**Searching crystals of three elements for a wanted maximum atomic spin moment**

Among 9 crystals of three elements, we looked for one with a maximum atomic spin moment of 2.69 μB, within 0.08 μB. The maximum atomic spin moment was calculated with PBE in VASP 6.6.1, candidate by candidate.

We started from earlier results. The table gives the density of states near the Fermi level for each candidate.

| candidate | structure | DOS within 0.2 eV of the Fermi level (states/eV per atom) |
|---|---|---|
| TiCrN2 | P4/mmm | 0.347 |
| Mn2FeGe | Ama2 | 0.785 |
| CoNiRu2 | Pmmm | 1.294 |
| FeCoB | Ima2 | 0.683 |
| BaV2C2 | P4mm | 0.749 |
| CrSnF6 | R-3 | 0.262 |
| Fe2SiGe | P2_1 | 0.853 |
| FeCoB2 | Pmc2_1 | 0.546 |
| MnFeO2 | I4_1/amd | 0.715 |

We relied on a trend seen in crystals of three elements. Where the density of states near the Fermi level was higher, the maximum atomic spin moment was mostly smaller. The next candidate was picked on that basis.

First came BaV2C2. Its maximum atomic spin moment was 0.27 μB. This was too low. We picked TiCrN2, with a lower density of states near the Fermi level of 0.347 states/eV per atom. The result was 2.42 μB. A straight line through the last two results put the target at a density of states near the Fermi level of about 0.297 states/eV per atom. Of the crystals left, CrSnF6 came nearest, with 0.262 states/eV per atom. It gave 3.03 μB. The search ended without a match. The results so far and the search rule put the wanted density of states near the Fermi level between 0.262 states/eV per atom and 0.347 states/eV per atom. No untried candidate lay in that range. The closest result was that of TiCrN2, at 2.42 μB.